**TaNb4CN4 (Amm2): finding the pressure that gives the wanted lattice parameter b**

At which pressure does the lattice parameter b of TaNb4CN4 (Amm2) come to 2.940 Å, within 0.002 Å? We run rev-vdW-DF2 calculations in CP2K to find out. We restrict the search to 0, 4, 8 and 12 GPa, since the setup allows runs at these settings only.

We begin with a run at 0 GPa, which gives 2.977 Å.
The current value is too high, and pressure usually shortens the lattice parameters. The next run therefore uses 8 GPa and returns 2.951 Å.
By a linear estimate, the target lies at about 11.4 GPa. The run at 12 GPa, the nearest available setting, gives 2.939 Å.
This lies within the tolerance, and the search closes after three runs.